The task is to find, among 11 crystals of space group P4/mmm that contain platinum, one with a maximum zone-centre phonon frequency without LO shift of 222.6 cm⁻¹, give or take 6.0 cm⁻¹. Each candidate is calculated in turn with PBEsol in VASP 6.6.1. Earlier calculations already give the mean nearest-neighbour distance of each candidate. The table below lists them.

| candidate | mean nearest-neighbour distance (Å) |
|---|---|
| Al5Ni4Pt | 2.498 |
| Al4CoPtRu2 | 2.537 |
| Zr2CuPt | 2.823 |
| FePt2Mo | 2.685 |
| Al2PtIr | 2.616 |
| K2PtCl4 | 2.558 |
| CoPtSi2 | 2.467 |
| Rb2PtCl4 | 2.594 |
| Fe6NiPt | 2.468 |
| Cs2PtCl4 | 2.640 |
| Ti2PtRh | 2.692 |

The choice of candidates draws on a trend seen in crystals of space group P4/mmm that contain platinum. There, a larger mean nearest-neighbour distance mostly goes with a lower maximum zone-centre phonon frequency without LO shift.

The first calculation is for Rb2PtCl4. It yields 332.4 cm⁻¹. The result is too high. The next pick is Zr2CuPt, with a larger mean nearest-neighbour distance of 2.823 Å. It returns 225.0 cm⁻¹. It lies within the tolerance, so this is the crystal that was sought. The search took two runs.